## Lattice parameter a of SiS2 (P3_221) as a function of pressure

The aim here is to find the pressure at which SiS2 (P3_221) has a lattice parameter a of 5.67 Å, give or take 0.01 Å. Each run uses r2SCAN in the unnamed code. For this, the options are 0, 1.5, 3 and 4.5 GPa, with nothing outside that list.

We start at 4.5 GPa, which gives 5.54 Å. The current value is too low. It is known that pressure usually shortens the lattice parameters, so 1.5 GPa is the sensible next setting. It gives 5.67 Å. This is close enough to 5.67 Å, and the search ends.